We look for the thickness of a film with (10-10) faces that gives CdSe (wurtzite) an ionisation energy of 5.512 eV, within 0.006 eV. Each run is an rVV10 calculation in VASP. A separate method, LDA, was used earlier to relax the crystal structures. Runs were possible at a fixed set of settings only. These were 3.7, 7.4, 11.1 and 14.8 Å.

At 14.8 Å, the calculation gives 5.642 eV. The search began at an extreme setting. The result came out too high. Only settings on one side can bring it down, so 7.4 Å is next. The new value is 5.634 eV.

This is closer, but not there yet. We push on to 3.7 Å and get 5.514 eV. The value is within the tolerance. No further runs are needed.